## Targeting a given electron affinity within films with (11-20) faces that contain phosphorus

The candidates are 12 films with (11-20) faces that contain phosphorus, and the target is an electron affinity of 4.419 eV, within 0.050 eV. Calculations with PBEsol in Quantum ESPRESSO treat them one at a time. Before these calculations, the geometries were relaxed with PBE.

Values of the band gap, known from earlier calculations, are given for each candidate in the table below.

\begin{tabular}{lrrr}
\hline
candidate & crystal structure & film & band gap (eV) \\
\hline
B2PN(11-20) & R3m & 8.7 Å & 0.2 \\
Al2AsP(11-20) & R3m & 17.9 Å & 0.9 \\
B2SbP(11-20) & P3m1 & 3.5 Å & 0.7 \\
Li2ZnCdP2(11-20) & R3m & 6.3 Å & 0.9 \\
GaInAsP(11-20) & P3m1 & 6.2 Å & 1.0 \\
GaInP2(11-20) & P3m1 & 8.1 Å & 1.6 \\
Al5B5As8P2(11-20) & – & 9 Å, P at the surface & 0.3 \\
Mg2PCl(11-20) & P3m1 & 7.9 Å & 1.5 \\
AlB2AsP2(11-20) & P3m1 & 7.0 Å & 0.7 \\
Al2PN(11-20) & P3m1 & 7.0 Å & 1.5 \\
InP(11-20) & wurtzite & 14.7 Å & 1.0 \\
GaAlP2(11-20) & R3m & 7.8 Å & 1.3 \\
\hline
\end{tabular}

Among films with (11-20) faces that contain phosphorus, a larger band gap mostly goes with a smaller electron affinity, according to earlier results. The search uses this trend to pick the next candidate.

GaAlP2(11-20) comes first and gives 4.318 eV. This is too low, so a crystal with a smaller band gap is next: GaInAsP(11-20), with 1.0 eV. It gives 4.386 eV. The search therefore ends here, with this crystal as the one sought.